Which of 11 crystals that contain phosphorus has a Debye temperature of 273.1 K, to within 10.0 K? The Debye temperature is calculated with PET-MAD-S 1.6 in UPET, one candidate at a time. Each candidate's mean atomic mass is available in advance, and the values are set out below.

| candidate | mean atomic mass (u) |
|---|---|
| InB3P4 (P-43m) | 34 |
| Ga5As2P3 (R3m) | 59 |
| In4BiSbP2 (Pm) | 106 |
| Ga2In2SbAsP2 (P3m1) | 78 |
| Al2InAsP2 (P3m1) | 51 |
| In2BAsP2 (Cm) | 63 |
| LiZnPSe4 (I-4) | 60 |
| GaAlP2 (P3m1) | 40 |
| Al5InP6 (Pmm2) | 36 |
| Al5InSbAs3P2 (P1) | 55 |
| Al4Sb2AsP (P-42m) | 57 |

We are guided by earlier results for crystals that contain phosphorus: within this group, a higher mean atomic mass mostly goes with a lower Debye temperature.

The search opens with InB3P4, which gives 604.0 K.

To bring the value down, we move to Ga2In2SbAsP2, whose mean atomic mass of 78 u is higher. Its result is 270.9 K.

That matches the target of 273.1 K, so this crystal is the one sought.